We look among 15 crystals that contain titanium for a Debye temperature of 457.5 K within 20.0 K, calculating one candidate after another with PET-MAD-S 1.6 in UPET.

From earlier calculations, the candidates have the following volumes per atom.

| candidate | structure | volume per atom (Å³) |
|---|---|---|
| TiNbSi4 | F222 | 14.2 |
| ZrTiSi2 | Pmn2_1 | 16.3 |
| HfTiN2 | R3m | 13.3 |
| Ti2Si3C5 | R3m | 11.4 |
| Hf2TiWO8 | C2/m | 11.8 |
| TiNbSi4 | Pmma | 14.4 |
| TiSiC2 | R3m | 11.7 |
| ZrTi2MoN4 | R3m | 10.3 |
| ZrTiC2 | I4_1/amd | 11.8 |
| Zr3TiPt4Si4 | Pm | 16.0 |
| Ti4Si3Ge | P2/m | 14.9 |
| TiV2H4 | I4_1/a | 7.4 |
| RbKTiCl6 | F-43m | 27.1 |
| Zr2HfTi2N5 | R-3m | 11.0 |
| Hf5TiSi4 | P4/m | 17.5 |

Guide: for crystals that contain titanium, earlier results show a lower Debye temperature mostly where the volume per atom is larger. The first candidate is TiV2H4, with a Debye temperature of 533.7 K. Too high, hence ZrTi2MoN4, with volume per atom 10.3 Å³, which is larger. It gives 633.9 K. Against the rule of thumb, ZrTi2MoN4 lands further from the target. Volume per atom alone does not decide, and the search goes on. To come down, the search turns to a larger volume per atom: Ti4Si3Ge (volume per atom 14.9 Å³) yields 390.2 K. The last two results, joined by a straight line, point to a volume per atom near 13.6 Å³. HfTiN2, at 13.3 Å³, comes nearest and gives 437.6 K. This is the crystal sought. The search took four runs.